To find a crystal with a maximum zone-centre phonon frequency without LO shift of 190 cm⁻¹, within 20 cm⁻¹, among 10 crystals that contain hafnium, we calculate the maximum zone-centre phonon frequency without LO shift of the candidates one by one, with PET-OMat-S in UPET. The table below gives the bulk modulus of the candidates, as found in earlier calculations.

```json
[
  {"candidate": "HfV3O8 (C2/m)", "bulk modulus (GPa)": 219.17},
  {"candidate": "Hf3As4 (I-43d)", "bulk modulus (GPa)": 120.12},
  {"candidate": "Hf2Pd (I4/mmm)", "bulk modulus (GPa)": 130.42},
  {"candidate": "HfC (zinc blende)", "bulk modulus (GPa)": 153.60},
  {"candidate": "HfPdGe (half-Heusler)", "bulk modulus (GPa)": 129.26},
  {"candidate": "Hf5SnN8 (F-43m)", "bulk modulus (GPa)": 198.14},
  {"candidate": "CaHfNi4Si4 (C2/m)", "bulk modulus (GPa)": 140.60},
  {"candidate": "HfTaC2 (P4/mmm)", "bulk modulus (GPa)": 271.18},
  {"candidate": "HfTiCoSi2 (I-4m2)", "bulk modulus (GPa)": 158.78},
  {"candidate": "Sr2HfMnO6 (I4/m)", "bulk modulus (GPa)": 161.16}
]
```

Among crystals that contain hafnium, a higher bulk modulus has mostly gone with a higher maximum zone-centre phonon frequency without LO shift in earlier results. We use this to decide which candidate to try.

The search begins with HfC, whose maximum zone-centre phonon frequency without LO shift turns out to be 544 cm⁻¹.

We are above the target, so we move to a lower bulk modulus and take Hf3As4 (120.12 GPa). The result is 198 cm⁻¹.

This is the crystal we were looking for, and the search ends here.